**Identification of a crystal with the required maximum zone-centre phonon frequency without LO shift among crystals of space group R3m**

Among 11 crystals of space group R3m, one with a maximum zone-centre phonon frequency without LO shift of 548.03 cm⁻¹ within 20.00 cm⁻¹ is searched for. Each candidate is calculated in turn with MACE-MPA-0+D3(BJ) using MACE 0.3.16.

The table below lists the mean nearest-neighbour distance of every candidate, as obtained in earlier calculations.

| candidate | mean nearest-neighbour distance (Å) |
|---|---|
| Si4SnC5 | 1.90 |
| MgCd4Te2Se3 | 2.69 |
| LaYGeI2 | 3.06 |
| Hg2PbI6 | 3.10 |
| SiPbAs2 | 2.48 |
| YSc3GaN5 | 2.23 |
| In4SbAsP2 | 2.60 |
| Zn2PbI6 | 2.97 |
| MoTeSe | 2.61 |
| Al2Ga3As4P | 2.43 |
| Cd2PbI6 | 3.08 |

For crystals of space group R3m, earlier calculations indicate that the maximum zone-centre phonon frequency without LO shift is mostly lower where the mean nearest-neighbour distance is larger. Candidates are selected with this in mind.

MoTeSe is calculated first, giving 298.11 cm⁻¹. This is too low, so a crystal with a smaller mean nearest-neighbour distance is taken next: YSc3GaN5, with 2.23 Å. It gives 630.39 cm⁻¹. A linear estimate from the last two results places the target near a mean nearest-neighbour distance of 2.32 Å. The closest remaining candidate, Al2Ga3As4P at 2.43 Å, yields 358.82 cm⁻¹. No crystal meeting the target of 548.03 cm⁻¹ was found. The results and the search rule place the required mean nearest-neighbour distance in the interval from 2.23 Å to 2.43 Å, and this interval is not reached by any candidate not yet computed. The result closest to it was that of YSc3GaN5, with 630.39 cm⁻¹.